We search 13 films that contain niobium for one with a work function of 4.220 eV to within 0.090 eV. Candidates are calculated one after another using PBE in Quantum ESPRESSO 7.5.

Earlier calculations provide the mean nearest-neighbour distance for every candidate. These values are collected below.

```
candidate       crystal structure                    film  mean nearest-neighbour distance (Å)
HfNbN2(11-20)               P-6m2                   6.1 Å                                 2.10
TiNbN2(11-20)                P3m1                   4.8 Å                                 1.95
Nb4CS2N(11-20)              P-3m1                   8.3 Å                                 2.24
TiNbO4(001)                P2_1/c                  10.2 Å                                 1.91
TaNbCN(010)                    Cm                   7.5 Å                                 2.14
NbWCN(11-20)                 P3m1                   5.9 Å                                 2.09
Nb2Rh3Ir3(111)                  –  9 Å, Rh at the surface                                 2.64
HfNbO4(001)                P2_1/c                   8.0 Å                                 1.97
NbW2Mo(010)                  Imm2                   6.8 Å                                 2.72
NbIr3(111)             Cu3Au type                   9.1 Å                                 2.67
Ti3NbN4(100)               I4/mmm                   4.3 Å                                 2.08
Ti2NbN3(100)                 C2/m                   6.5 Å                                 2.06
NbAl3Pt2(110)              Pmc2_1                   7.4 Å                                 2.50
```

For films that contain niobium, earlier results indicate that the work function is mostly larger when the mean nearest-neighbour distance is larger. The search makes use of this.

A first calculation for TiNbO4(001) yields 3.988 eV. The value falls short of the target, so we turn to a larger mean nearest-neighbour distance and calculate HfNbO4(001) (1.97 Å), which yields 3.462 eV. The result for HfNbO4(001) moved away from the target, against the rule of thumb, so the mean nearest-neighbour distance is not all that counts. The search continues. With the result below the target, we continue with TaNbCN(010), whose mean nearest-neighbour distance is larger at 2.14 Å. It gives 4.165 eV. With this result, the crystal sought has been found, after three runs in total.